# Finding the biaxial strain in the plane normal to [001] that gives GaP (zinc blende) a chosen pressure

For GaP (zinc blende), the task is to locate the biaxial strain in the plane normal to [001] that gives a pressure of -2.44 GPa, with a tolerance of 0.10 GPa. The runs are done with PBE in the unnamed plane-wave code. Runs exist for -3, -2.5, -2, -1.5, -1, -0.5, +1, +1.5, +2, +2.5 and +3 % and for no other settings, so the question has to be answered on this grid.

At -1.5 %, the starting point, the result is 1.41 GPa. As stretching a crystal lowers the pressure in it, and the present value is too high, the search moves towards -0.5 %. With this setting we obtain 0.46 GPa. A straight line through the last two runs reaches the target at about +2.55 %. The nearest setting available is +2.5 %, which gives -2.04 GPa. From a straight line through the two latest points, the target should lie near +2.98 %. The closest setting available, +3 %, yields -2.41 GPa. This result is close enough to the target of -2.44 GPa, and the search stops after four runs.